**Screening crystals that contain oxygen for a target mean nearest-neighbour distance**

We search 12 crystals that contain oxygen for a mean nearest-neighbour distance of 1.74 Å, within 0.02 Å. One candidate is calculated at a time, with SevenNet-l3i5 in SevenNet.

The table lists the mean atomic mass of each candidate. These values are already known.

| candidate | mean atomic mass (u) |
|---|---|
| Zr4TiO10 (R-3m) | 38.18 |
| ZrSiO4 (I4_1/a) | 30.55 |
| LuYBi2O6 (P3m1) | 77.78 |
| TiFe2BiO6 (R3) | 46.45 |
| MgGe3O4 (P2_1/m) | 38.27 |
| Hf4Zn3SnO12 (Im-3) | 61.04 |
| NbAlO4 (I-4m2) | 30.65 |
| ZnFe5O8 (F-43m) | 33.76 |
| Zn2CuSnO4 (C2/m) | 47.13 |
| Ba6Na2BiSbO12 (R-3) | 63.30 |
| SnSiO4 (Pmn2_1) | 35.13 |
| Ti2NO (R-3m) | 31.43 |

In earlier results for crystals that contain oxygen, the mean atomic mass and the mean nearest-neighbour distance mostly rise together. A higher mean atomic mass points to a larger mean nearest-neighbour distance. This guides the search.

First we calculate MgGe3O4. The mean nearest-neighbour distance is 1.96 Å. Above the target, so we move to a lower mean atomic mass. ZrSiO4 has 30.55 u and gives 1.75 Å. This is the one that was looked for. The search stops after two runs.